This search asks at which share of Y replaced by Al Y3InN4 (Pmmm) reaches a lattice parameter c of 6.0217 Å, within 0.0400 Å. VASP 6.6.1 with r2SCAN supplies the values. Only the settings 0, 33.3, 66.7 and 100 % are available for a run, and the search stays within them.

The first run, at 0 %, gives 6.7984 Å. The search starts at the end of the available range, but the value there is too high. As a result, every remaining candidate lies on one side, and 33.3 % comes next. It yields 6.4798 Å. The last two runs, joined by a straight line, point to about 81 %. At 66.7 %, the nearest available setting, we find 6.2983 Å. Still not far enough, so the search moves further to 100 %, which gives 6.0039 Å. The result falls within the tolerance, which completes the search.

The following table collects all the runs from this section in the order of calculation.

| share replaced (%) | c (Å) |
|---|---|
| 0 | 6.7984 |
| 33.3 | 6.4798 |
| 66.7 | 6.2983 |
| 100 | 6.0039 |